The question here is which of 12 sheets that contain zirconium has a band gap of 1.87 eV, within 0.07 eV, with the band gap calculated for one candidate at a time at the optB88-vdW level in CP2K 2026.2.

The table below lists the mean nearest-neighbour distance of each candidate, taken from earlier calculations.

| candidate | form | mean nearest-neighbour distance (Å) |
|---|---|---|
| Zr3Te2Se3S | single layer | 2.7062 |
| ZrIN | 2 layers | 2.4718 |
| Zr2HfTiSe8 | single layer | 2.6436 |
| ZrHfTe2Se2 | 2 layers | 2.7630 |
| ZrHfSnSe2S4 | single layer | 2.5640 |
| ZrO2 | single layer | 2.1292 |
| ZrHfS4 | 3 layers | 2.5546 |
| ZrHf4TiS12 | single layer | 2.5118 |
| ZrTe2 | single layer | 2.9278 |
| ZrNCl | 2 layers | 2.3525 |
| Zr2PtSnS8 | single layer | 2.4891 |
| ZrHf2S6 | 2 layers | 2.5518 |

Earlier results for sheets that contain zirconium point to a common trend: where the mean nearest-neighbour distance is larger, the band gap is mostly smaller. This relation guided the choice of candidates.

1. Beginning with Zr2PtSnS8, one obtains a band gap of 0.91 eV.
2. As the result falls short of the target, the search turns to a crystal with a smaller mean nearest-neighbour distance, namely ZrNCl (2.3525 Å), and obtains 1.83 eV.

The crystal thus satisfies the requirement, and the search concluded after two runs.